The aim is to find the biaxial strain in the (001) plane at which the band gap of GaIn3TeSe3 (Pm) reaches 0.783 eV, within 0.020 eV. Calculations with r2SCAN+D3(BJ) in VASP are used to answer this. Runs can be carried out at -2.25, -1.5, -0.75 and 0 %, and at no other settings.

At 0 %, the initial calculation yields 0.656 eV. Because the opening run at the extreme end of the range already produced a value below the target, the search could move in one direction only. At -1.5 % the result was 0.927 eV. The last two runs, joined by a straight line, point to roughly -0.70 %. Since -0.75 % is the nearest setting available, it is calculated next and gives 0.790 eV. With this value inside the tolerance, no further runs are needed.